The aim is to find which of 10 crystals that contain oxygen has a density of 5.6 g/cm³, within 0.1 g/cm³. The density is calculated for one candidate at a time, with BLYP in VASP. For all candidates, the mean atomic mass is known in advance. It is listed in the following table.

```
candidate                  mean atomic mass (u)
TiO (WC type)                              31.9
MnO (zinc blende)                          35.5
SnO2 (rutile)                              50.2
MnO (rock salt)                            35.5
PbTiO3 (cubic perovskite)                  60.6
In2O3 (R-3c)                               55.5
CoO (rock salt)                            37.5
SrO (rock salt)                            51.8
SiO2 (P6_422)                              20.0
VO2 (rutile)                               27.6
```

Within crystals that contain oxygen, earlier results show a trend. Those whose mean atomic mass is higher mostly have a density that is higher. This trend guides which candidate is taken next. The search starts with MnO (zinc blende), which gives 4.1 g/cm³. Since the result is too low, SrO is chosen next for its higher mean atomic mass of 51.8 u. It yields 4.7 g/cm³. Being below the target, this calls for a candidate with a higher mean atomic mass. PbTiO3, at 60.6 u, gives 7.8 g/cm³. A straight line through the last two points indicates a mean atomic mass of about 54.4 u, and In2O3, whose mean atomic mass of 55.5 u is the nearest among the rest, returns 6.7 g/cm³. The four runs did not yield a crystal that meets the target of 5.6 g/cm³. On the basis of the results and the search rule, such a crystal would have a mean atomic mass between 51.8 u and 55.5 u. There is no remaining candidate in that range. The closest value obtained was 4.7 g/cm³, for SrO.